## Crystals that contain hafnium: looking for a chosen minimum direct gap

We look for a crystal with a minimum direct gap of 0.4 eV, give or take 0.1 eV, among 13 crystals that contain hafnium. The minimum direct gap is computed for one candidate after another, with PBEsol in SIESTA 5.4.2. The table below lists the formation energy for each candidate, taken from earlier calculations.

| candidate | formation energy (eV/atom) |
|---|---|
| HfSi3O8 (Cmmm) | −2.9387 |
| Zr4HfO10 (R-3m) | −3.6889 |
| Ca2HfO4 (I4/mmm) | −3.4034 |
| HfPtSi (half-Heusler) | −1.0330 |
| BaCaHf2O6 (P4/mmm) | −3.5248 |
| Hf3GeO8 (P-4m2) | −3.0429 |
| HfSiC2 (R3m) | −0.0428 |
| ZrHf2SiO8 (I-4m2) | −3.3529 |
| HfSi2SnO8 (I-4) | −2.7667 |
| HfO2 (I4_1/amd) | −3.6639 |
| MgHfO3 (Pnma) | −3.2790 |
| HfAg2PbS4 (C2/m) | −0.8168 |
| CaHfO2F2 (R3m) | −3.7363 |

For crystals that contain hafnium, earlier calculations suggest that the formation energy and the minimum direct gap tend to move in opposite directions: a higher formation energy mostly means a smaller minimum direct gap. That guides which candidate to try.

Our first calculation is for HfSi3O8 and gives 3.1 eV.

The value lies above the target, and HfAg2PbS4, whose formation energy of −0.8168 eV/atom is higher, is tried next. The result is 0.4 eV.

With that, the crystal we were after is found, after two runs.